On the thickness of a film with (111) faces required for a given mean nearest-neighbour distance of Rh (fcc)

To find the thickness of a film with (111) faces at which Rh (fcc) has a mean nearest-neighbour distance of 2.6485 Å (within 0.0020 Å), I ran a series of PBE calculations in VASP 6.6.1. Please keep in mind that only 4.4, 6.6, 8.9 and 11.1 Å can be computed. Intermediate settings are not accessible.

At 8.9 Å, the calculation gives 2.6789 Å. The value is above the target. Since one point does not indicate the direction, I tried 11.1 Å next, which gave 2.6812 Å. That moved away from the target. Going in the opposite direction, to 6.6 Å, gave 2.6584 Å. Still short of the target, though moving the right way. A run further along, at 4.4 Å, gave 2.6494 Å. That is close enough to the target of 2.6485 Å, and the search concludes after four runs.